Which of 11 crystals of space group P2_1/c reaches a band gap of 5.16 eV, within 0.20 eV? We compute candidates one by one using HSE06@PBE in GPAW 26.7.0. Before these calculations, another method, PBEsol, relaxes the crystal structures. We already have the mean atomic mass of each candidate, listed here:

| candidate | mean atomic mass (u) |
|---|---|
| ZrHfS4 | 66.33 |
| SrGa2As2 | 75.38 |
| SrLa2SnO6 | 58.01 |
| LuPO4 | 44.99 |
| HfSiO4 | 45.10 |
| Sn2P2O7 | 37.40 |
| PtI2 | 149.63 |
| SnSiO4 | 35.13 |
| Zn3P2O8 | 29.70 |
| NaCO2 | 16.75 |
| NaBS2 | 24.48 |

Within crystals of space group P2_1/c, earlier results show that a higher mean atomic mass mostly means a smaller band gap. The search relies on this rule for these crystals only.

Starting candidate NaBS2. Result: 3.16 eV. Since the value is too low, we try NaCO2, which has a lower mean atomic mass (16.75 u). Result: 5.23 eV. This is the crystal we want, and the search ends.